## Locating the pressure at which MgRuP2 (R3m) attains a given Fermi velocity

At which pressure does the Fermi velocity of MgRuP2 (R3m) come to 3.47 ×10⁵ m/s, to within 0.01 ×10⁵ m/s? This question is addressed through PW91 calculations carried out in GPAW 26.7.0. All calculations start from structures that had previously been relaxed with PBE. Only the settings 0, 1, 2, 3 and 4 GPa are open to calculation in the present work.

The initial run was made at 0 GPa and produced 3.35 ×10⁵ m/s.

The starting setting was the most extreme one available. Its value fell short of the target. Settings on the far side do not exist, so the search moved the other way. With 1 GPa, the value is 3.39 ×10⁵ m/s.

A linear estimate from the last two results places the target at about 3.0 GPa. The run was made at 3 GPa, the closest setting available, and yielded 3.47 ×10⁵ m/s.

This value agrees with the target of 3.47 ×10⁵ m/s within the tolerance, and the search ends here.